We look for the pressure that gives Ni3Sn (Fm-3m) a mean nearest-neighbour distance of 2.5039 Å, within 0.0030 Å. Each run is a PBEsol calculation in GPAW 26.7.0. Runs were possible at a fixed set of settings only. These were 0, 4, 8 and 16 GPa.

At 0 GPa, the calculation gives 2.5308 Å. The current value is too high. Here the physics helps, since pressure usually brings the atoms closer together. The next setting is therefore 8 GPa. It gives 2.4985 Å. Somewhere between 0 GPa and 8 GPa is the right setting. We test 4 GPa and get 2.5139 Å. The search ends without a match. The target of 2.5039 Å lies between the results for 4 GPa and 8 GPa, two neighbouring settings. Neither result is within the tolerance. The closest is 8 GPa, with 2.4985 Å. A straight line between the two results reaches the target at about 6.6 GPa.